### Adjusting the minimum direct gap of Si3Ge3N8 (R3) by varying the strain along [0001] under uniaxial stress

To determine the strain along [0001] under uniaxial stress at which Si3Ge3N8 (R3) attains a minimum direct gap of 2.775 eV, within 0.030 eV, a series of PBEsol calculations was carried out in GPAW 26.7.0. Calculations are available only at 0, +1.5, +3 and +4.5 %, so the search is confined to these settings.

A first run at +4.5 % produces 2.512 eV. With the first run placed at one end of the range of settings and its result too low, the remaining candidates all lay on one side, and the following run, at +1.5 %, gave 2.885 eV. From the last two runs, a linear estimate puts the target at roughly +2.4 %. The closest setting that can be used is +3 %, where the value is 2.715 eV. Between +1.5 % and +3 %, two adjacent settings among those available, the result passes through the target of 2.775 eV without either one falling within the tolerance. Of these, +3 % is closer, at 2.715 eV, and linear interpolation suggests the target would be met at about +2.5 %.

In the table below, the runs described above appear in the sequence in which they were performed.

```
strain (%)  minimum direct gap (eV)
4.5                           2.512
1.5                           2.885
3                             2.715
```